Locating a wanted density among crystals that contain titanium

The question addressed here is which of 12 crystals that contain titanium has a density of 6.4 g/cm³, within 0.2 g/cm³. The density is calculated with PET-OMat-S in UPET 0.3.1 for one candidate at a time.

The table below lists the candidates together with their mean atomic mass, which is already known.

| candidate | structure | mean atomic mass (u) |
|---|---|---|
| Ti2SiGe | C2/m | 49.1 |
| ZrHf2Ti2N5 | Cm | 61.4 |
| Ti2PtIrSi4 | Pm | 74.4 |
| TiAl2W | Pmmm | 71.4 |
| ZrTiCr2Fe2 | Amm2 | 59.1 |
| TiSiO4 | Cmmm | 23.3 |
| Hf3Ti2N5 | Immm | 70.1 |
| TiWN2 | Pmm2 | 64.9 |
| Ba2TiMoO6 | Fm-3m | 51.4 |
| TiIrRu2O8 | Cmm2 | 47.5 |
| ZrTiCo2Sb2 | P-4m2 | 83.4 |
| Ce2TiO6 | P-3m1 | 47.1 |

For crystals that contain titanium, earlier results indicate that a higher mean atomic mass mostly comes with a higher density. This relation is used to direct the search.

The first crystal calculated is Ti2PtIrSi4, which gives 8.4 g/cm³.

Since this is too high, a crystal with a lower mean atomic mass is taken next: ZrTiCr2Fe2, with a mean atomic mass of 59.1 u, which gives 7.2 g/cm³.

A linear estimate based on the last two results suggests a mean atomic mass of about 48.9 u. Of the remaining crystals, Ti2SiGe (49.1 u) lies nearest to this, and its result is 5.3 g/cm³.

Drawing a straight line through the two most recent results places the target near a mean atomic mass of 54.9 u, so Ba2TiMoO6, the closest of those left at 51.4 u, is calculated next and yields 6.3 g/cm³.

This is accordingly the crystal that the search set out to find.